Using PBEsol in VASP, we calculate the density of VC (WC type) at several values of the biaxial strain in the (0001) plane until it reaches 5.614 g/cm³, within 0.020 g/cm³. Here the available settings are -2, -1, 0, +1 and +2 %, and results exist for no others.

A first calculation at -2 % yields 5.959 g/cm³. We know that stretching a crystal usually lowers its density. With the value so far too high, this tells us to continue with -1 %, and that run yields 5.865 g/cm³. On a straight line through the last two points, the target lies at about +1.7 %. The closest setting we can use is +2 %, and there the result is 5.609 g/cm³. This is within the tolerance, so the search ends here after three runs.

For reference, all of these runs are collected in the following table in the order they were made.

| strain (%) | density (g/cm³) |
|---|---|
| -2 | 5.959 |
| -1 | 5.865 |
| 2 | 5.609 |